# Solving for the biaxial strain in the (11-20) plane at which Zn2SiSnO6 (R3) reaches a target density

The target is a density of 6.14 g/cm³ for Zn2SiSnO6 (R3), within 0.01 g/cm³. The setting to vary is the biaxial strain in the (11-20) plane. Each run uses PBEsol in VASP. The search is limited to the settings 0, +1, +2 and +3 %.

The search begins at 0 %. This gives 6.28 g/cm³.

The value so far is too high. We know that stretching a crystal usually lowers its density. The next setting is therefore +2 %. It gives 6.14 g/cm³.

The result is close enough to 6.14 g/cm³. No further run is needed.